Our question: at what pressure does the lattice parameter c of GeSb2Te2Se2 (R-3m) reach 37.7018 Å, within 0.0200 Å? We answer it with r2SCAN calculations in VASP. Our choice is limited to 0, 0.5, 1 and 2 GPa. Any other setting is outside what we can compute.

First try: 0.5 GPa. This gives 37.5888 Å.
We are too low at the moment. Recall that pressure usually shortens the lattice parameters. This points us to 0 GPa, which gives 37.7024 Å.
The result lies within the tolerance. The search is over after two runs.
We can go one step further on paper. Interpolating between runs, 37.7018 Å exactly would come at about 0.003 GPa.